At what biaxial strain in the (0001) plane does the maximum zone-centre phonon frequency without LO shift of AlInO3 (P6_3/mmc) come to 761.29 cm⁻¹, within 0.60 cm⁻¹? This is settled by calculations with PBEsol in VASP. Runs could be performed at -0.5, 0, +0.5 and +1 % and at no other settings.

A first calculation at 0 % gives 760.09 cm⁻¹. Since the value is too low and one run leaves the direction open, the next run is at +1 %, giving 766.37 cm⁻¹. Since the target falls between the results at 0 % and +1 %, the next run is at +0.5 %, which gives 763.26 cm⁻¹. Between the neighbouring settings 0 % and +0.5 % the value passes through the target of 761.29 cm⁻¹, but neither result is within the tolerance. Of the two, 0 % comes closest, with 760.09 cm⁻¹. Interpolating linearly, the target would be reached near +0.19 %.